Which of the crystals of space group P4/mmm has the required minimum direct gap

Among 14 crystals of space group P4/mmm, we seek one whose minimum direct gap is 1.709 eV, to within 0.200 eV. Each candidate is calculated in turn with HSE06@PBE, using GPAW 26.7.0. All structures entered the calculations in the form obtained from an earlier relaxation with PBEsol.

The table below gives the mean atomic mass of every candidate, which is known beforehand.

```
candidate   mean atomic mass (u)
MgCdS2                     50.21
RbN3                       31.87
CsNb2SbO7                  50.23
NaBr2Cl                    54.56
KZr2BiO6                   52.65
HfSnPb2O6                  80.76
CsNaF2                     48.47
Ca3HgO4                    48.10
KYSn2O6                    46.14
K2PtCl4                    59.30
K2BrCl                     48.39
AlTlF4                     51.23
CsNaPb2I6                 133.17
Rb2LiBiCl6                 59.96
```

The choice is guided by a tendency seen in earlier results for crystals of space group P4/mmm: a higher mean atomic mass mostly goes with a smaller minimum direct gap.

The search starts at Rb2LiBiCl6, whose calculated minimum direct gap is 2.185 eV. The result exceeds the target. We therefore turn to HfSnPb2O6, whose mean atomic mass is higher at 80.76 u, and obtain 3.624 eV. The rule of thumb fails for HfSnPb2O6, whose result lies further from the target. Other factors besides the mean atomic mass must play a part. We continue the search. As the result is too high, we proceed to CsNaPb2I6, whose mean atomic mass of 133.17 u is higher. The calculation gives 1.742 eV. This meets the requirement, and the search is complete after three runs.